At which pressure does the Fermi velocity of Lu2TlAg (Heusler) reach 2.848 ×10⁵ m/s, within 0.010 ×10⁵ m/s? We answered this with calculations using PBEsol in FLEUR. The available runs are restricted to 0, 1.5, 3, 4.5 and 6 GPa, and intermediate settings were not computed.

At 0 GPa, the starting point, the result is 3.009 ×10⁵ m/s. With the first run at an extreme setting giving too high a value, there was only one way to go, and 1.5 GPa was run next, giving 2.923 ×10⁵ m/s.

The last two runs, joined by a straight line, suggest roughly 2.8 GPa, and the nearest setting we could use, 3 GPa, yields 2.849 ×10⁵ m/s. This lies within the tolerance around the target of 2.848 ×10⁵ m/s, so the search ends after three runs.